Which pressure gives BeAl (WC type) the wanted lattice parameter a

The task was to set the pressure so that BeAl (WC type) had a lattice parameter a of 2.721 Å, within 0.003 Å. Calculations with SevenNet-0 in SevenNet answered it. Runs were possible only at 0, 2, 4, 6 and 8 GPa.

We started at 0 GPa. The result was 2.757 Å. Pressure usually shortens the lattice parameters. The value so far was too high, so this fixed the side to search. We ran 2 GPa and obtained 2.739 Å. We drew a straight line through the last two results. It hit the target near 4.0 GPa. We ran the closest setting, 4 GPa, and got 2.722 Å. That met the tolerance. The search was over after three runs.

The runs were as follows, in order.

| pressure (GPa) | a (Å) |
|---|---|
| 0 | 2.757 |
| 2 | 2.739 |
| 4 | 2.722 |